## Finding the pressure that gives Na3SbO3 (I-43m) a target volume per atom

For Na3SbO3 (I-43m) we ask which pressure gives a volume per atom of 14.981 Å³ within 0.100 Å³. The answer comes from a series of PBE calculations carried out in VASP. The available settings are 0, 3, 6 and 9 GPa, and no others can be used for a run.

At 0 GPa, the starting point, the result is 15.925 Å³. The current value is too high, and since pressure lowers the volume per atom, we choose 3 GPa for the next run. It yields 14.915 Å³. That is within the tolerance, and the search ends here.